The aim is to find the share of Mg replaced by Cd that brings the mean nearest-neighbour distance of MgZnSe2 (P3m1) to 2.4668 Å, within a tolerance of 0.0009 Å. The calculations are carried out with LDA in VASP 6.6.1. No settings other than 0, 33.3, 66.7 and 100 % could be computed in this series.

The initial run at 33.3 % returned 2.4540 Å. The value falls short of the target, and one run alone does not indicate the direction. A second run at 66.7 % gave 2.4599 Å.

The target was approached but not reached. The next run was therefore made further along, at 100 %, and it gave 2.4668 Å. The result agrees with the target of 2.4668 Å within the tolerance, so no further runs are needed. The search took three runs.

The runs described above are listed below in the order in which they were carried out.

```
share replaced (%)  mean nearest-neighbour distance (Å)
33.3                                             2.4540
66.7                                             2.4599
100                                              2.4668
```